## Finding the biaxial strain in the (001) plane at which Y3GeN3O2 (Fmm2) reaches a wanted band gap

At which biaxial strain in the (001) plane does the band gap of Y3GeN3O2 (Fmm2) reach 2.32 eV, within 0.01 eV? We answer this with PBEsol calculations in VASP. Runs can be performed at -0.75, 0, +0.75 and +1.5 %, but not at any intermediate setting.

At 0 %, the first result is 2.27 eV. Too low so far. To see which way to move, we add a run at -0.75 %, giving 2.21 eV.

A straight line through the last two runs reaches the target at about +0.62 %. The nearest available setting, +0.75 %, gives 2.32 eV. The result falls within the tolerance, and no further runs are needed.